Among 9 crystals of space group P222_1, one with a minimum direct gap of 1.122 eV is wanted, to within 0.060 eV. The minimum direct gap is obtained for each candidate in turn with PBEsol, using Quantum ESPRESSO. The following table lists the formation energy of the candidates, drawn from calculations carried out earlier.

```
candidate   formation energy (eV/atom)
Mg4HfTiS8                       -1.434
BPC2                             0.178
MgZnCd2Se4                      -0.741
MgZnCd2Te4                      -0.480
GaC2N                            0.630
Mg4HfTiSe8                      -1.167
Mg4HfTiO8                       -3.024
BC2N                            -0.253
AlC2N                            0.374
```

The choice is guided by earlier results for crystals of space group P222_1: within that group, those with a higher formation energy mostly show a smaller minimum direct gap.

1. The search starts with GaC2N, which gives 0.627 eV.
2. Too low, so the search moves to a lower formation energy. BPC2, at 0.178 eV/atom, yields 0.606 eV.
3. The value for BPC2 departs from the target, contrary to expectation from its formation energy. Other factors play a part, and the search proceeds. Since the result falls short of the target, MgZnCd2Te4 is chosen next for its lower formation energy of -0.480 eV/atom. Its value is 1.140 eV.

This crystal matches the target within the tolerance and is the one sought.